The formation energy of crystals that contain yttrium: a screening for a specified value

Calculations with LDA in VASP 6.6.1 are used to find which of 11 crystals that contain yttrium has a formation energy of -2.13 eV/atom to within 0.10 eV/atom, treating one candidate at a time.

For each candidate, the mean nearest-neighbour distance has already been calculated. The values are as follows.

```
candidate,mean nearest-neighbour distance (Å)
Y3Sc5N8 (Cmm2),2.247
La2YAlO6 (C2/m),2.025
YCrO3 (R-3c),1.986
YAl3O6 (R3),1.892
Y2GaP3 (P-6m2),2.699
YSc6AlN8 (Pm),2.166
LaYTi2O6 (P-3m1),2.015
YAlO3 (R-3),1.951
YSc2Al2N5 (I4mm),2.067
Y2AlGa2N5 (R3m),2.191
LuY2ScTa4O16 (C2),1.952
```

Earlier results for crystals that contain yttrium show that those with a larger mean nearest-neighbour distance mostly have a higher formation energy. This guides the choice of candidates.

The first crystal taken up is LaYTi2O6, and its formation energy is found to be -3.53 eV/atom.

This is below the target, so a crystal with a larger mean nearest-neighbour distance is taken next. The choice is Y3Sc5N8, whose mean nearest-neighbour distance is 2.247 Å, and it gives -2.18 eV/atom.

This satisfies the tolerance, so the crystal is the one sought. The search required two runs in total.